Which of 9 crystals of three elements has a longitudinal speed of sound of 6.53 km/s, within 0.10 km/s, is examined here with SevenNet-l3i5 in SevenNet, the longitudinal speed of sound being calculated for one candidate at a time. As a starting point, the mean nearest-neighbour distance of each candidate, as determined in earlier calculations, is shown below.

```
candidate	mean nearest-neighbour distance (Å)
Ta3NbIr4 (I4/mmm)	2.8030
WTeO6 (P4mm)	1.9062
GaWN2 (P6_3/mmc)	2.1736
MnCu3O4 (Fmmm)	1.9782
TiNbO4 (Imm2)	1.9103
GaInSb2 (R-3m)	2.9364
Al4CoIr2 (R-3m)	2.5419
SrBi2O6 (P-31m)	2.2016
LuYO3 (P3m1)	2.2514
```

Earlier results for crystals of three elements show that those with a larger mean nearest-neighbour distance mostly have a lower longitudinal speed of sound. This trend was used to guide the choice of candidates.

For Ta3NbIr4, the first crystal calculated, the longitudinal speed of sound comes out as 4.44 km/s. This result is too low, so a crystal with a smaller mean nearest-neighbour distance is taken next: LuYO3, with a mean nearest-neighbour distance of 2.2514 Å. It gives 4.97 km/s. The result lies below the target. Accordingly, TiNbO4, whose mean nearest-neighbour distance of 1.9103 Å is smaller, is calculated next and gives 6.54 km/s. The target of 6.53 km/s is reached within the tolerance, and the search was completed after three runs with this crystal.